The task: find the strain along [001] under uniaxial stress at which InTlCu2Se4 (I-4) has a transverse strain of 0.981 %, give or take 0.090 %. Each trial is a PBE calculation run in GPAW 26.7.0. Only the settings -2.4, -1.2, +1.2 and +2.4 % are open to us, so we work with these.

Our first try is at +1.2 %, and it comes out at −0.468 %. So far the result is too low. Here it helps that a crystal that is stretched in one direction usually shrinks across it. Following that, we move to −1.2 %, which gives 0.469 %. The last two runs define a straight line that meets the target at around −2.5 %. At −2.4 %, the closest setting, we get 0.951 %. We are within the tolerance now, and the search stops.